# Search of crystals that contain molybdenum for a wanted formation energy

Among 8 crystals that contain molybdenum, one with a formation energy of -0.36 eV/atom, within 0.05 eV/atom, was to be found. Candidates were calculated one at a time with PBE in VASP. For each candidate, the mean atomic mass, which was known beforehand, is given in the following table.

\begin{tabular}{lrr}
\hline
candidate & structure & mean atomic mass (u) \\
\hline
Nd2Fe15Mo2 & R-3m & 69.37 \\
TiCo3Ir3Mo & Pm & 112.16 \\
MoSi & P2\_13 & 62.02 \\
Zr2WMoN4 & P-6m2 & 64.78 \\
Mo6SnAs & Pm-3 & 96.17 \\
Ta3CoW2Mo3 & R3 & 139.70 \\
W3MoO12 & Pmm2 & 52.47 \\
Hf2Ti3Mo3N8 & Pm & 56.28 \\
\hline
\end{tabular}

For crystals that contain molybdenum, a higher mean atomic mass has been found in earlier results to go mostly with a higher formation energy. The choice was guided by this. The search was started with W3MoO12, which gave -2.11 eV/atom. To bring the result up, TiCo3Ir3Mo was taken next, as its mean atomic mass of 112.16 u is higher. It gave -0.36 eV/atom. This crystal is therefore the one that was looked for, and the search was ended there.